Aim: find the share of Se replaced by Te at which MgSe (rock salt) has a density of 4.633 g/cm³ (tolerance 0.030 g/cm³). Method: r2SCAN, run in the unnamed code. Calculations are limited to the settings 0, 16.7, 66.7, 83.3 and 100 %.

Began at 16.7 % and got 4.308 g/cm³. The value is too low, but a single run gives no direction. Tried 0 % next and got 4.186 g/cm³. From a linear estimate the target lies at about 61 %. The run at 66.7 %, as near as is available, gives 4.622 g/cm³. That meets the target of 4.633 g/cm³ within tolerance. No further runs needed.